# The electron affinity of films that contain lead: a search for a target value

The task is to find, among 13 films that contain lead, a crystal with an electron affinity of 2.884 eV, give or take 0.200 eV. Calculations with r2SCAN+rVV10, carried out in the unnamed plane-wave code, are made for one candidate after another. Earlier calculations give the band gap of each candidate, and these values are listed in the table below.

```
candidate,crystal structure,film,band gap (eV)
Pb3SeS2(010),Immm,12.0 Å,1.523
RbPb2AsBr2(11-20),P-6m2,4.3 Å,1.572
Sn3PbO8(010),Cmmm,10.4 Å,0.632
SnPbSeS(11-20),R3m,8.5 Å,1.189
SnPb2Te2Se(10-10),P-3m1,15.7 Å,0.631
PbO2(010),Pbcn,11.9 Å,0.499
Pb7SeS6(100),C2/m,8.6 Å,0.882
MoPbO4(001),I4_1/a,12.0 Å,2.809
CdPbTe2(11-20),R-3m,4.5 Å,1.304
Ti3Pb2O8(110),C2/m,5.3 Å,3.076
CdPbSeS(11-20),R3m,8.3 Å,1.996
PbSe(110),rock salt,13.2 Å,1.161
K2Ge2Pb2O7(10-10),P-3,15.0 Å,2.875
```

Since earlier results for films that contain lead show that a larger band gap mostly goes with a smaller electron affinity, the band gap of each candidate serves as a guide in choosing which one to try. Our first calculation is for Sn3PbO8(010), and it returns an electron affinity of 6.837 eV. Since the value lies above the target, we turn to a crystal with a larger band gap, namely Ti3Pb2O8(110) with 3.076 eV, and obtain 2.762 eV. Because this result meets the target of 2.884 eV within the tolerance, this crystal is the one the search was after.